Determination of the biaxial strain in the (001) plane at which YScAl2N4 (Pmm2) attains a specified band gap

Calculations with LDA in GPAW are used to establish the biaxial strain in the (001) plane that gives YScAl2N4 (Pmm2) a band gap of 0.679 eV, to within 0.010 eV. Structural relaxation was carried out in advance with PBE. Calculations are available only at the settings -3, -2, -1 and 0 %.

The first run, at 0 %, gives 0.743 eV.
The first run was made at an extreme of the available settings, and the value obtained was too high. Only the settings on one side therefore remain, and −2 % is taken next. It gives 0.621 eV.
A straight line through the last two runs reaches the target at about −1.0 %. The nearest available setting, −1 %, gives 0.684 eV.
Agreement with the target within the tolerance is reached, and the search is closed, three runs having been made.